This search targets a band gap of 2.569 eV, within 0.030 eV, for K2S (antifluorite). The variable is the pressure, and PBE calculations in GPAW supply each value. Only the settings 0, 2, 4, 6 and 8 GPa enter the calculations, so the answer must come from among them.

The first run, at 0 GPa, gives 2.346 eV. Because the opening run already sits at the end of the range and falls short of the target, the search can only continue in one direction. The next run uses 4 GPa and yields 2.741 eV. A straight line through the last two runs reaches the target at about 2.3 GPa. The nearest available setting is 2 GPa, and it gives 2.571 eV. With this result inside the tolerance, the search concludes.

For reference, the table below gives the full sequence of runs described so far.

```
pressure (GPa)  band gap (eV)
0                       2.346
4                       2.741
2                       2.571
```